Finding the strain along [001] under uniaxial stress that gives W2Mo3 (C2/m) a chosen density

This section looks for the strain along [001] under uniaxial stress that gives W2Mo3 (C2/m) a density of 13.96 g/cm³, allowing a tolerance of 0.01 g/cm³. The calculations were carried out with PET-OMAD-S in UPET. For this part of the report, the only settings that could be modelled were -1, 0, +1 and +2 %.

I started at 0 %, which gives 14.05 g/cm³. It is known that stretching a crystal usually lowers its density. As the result up to this point was too high, this pointed towards +2 %, which gave 13.97 g/cm³. This is within the tolerance, so the search ended here.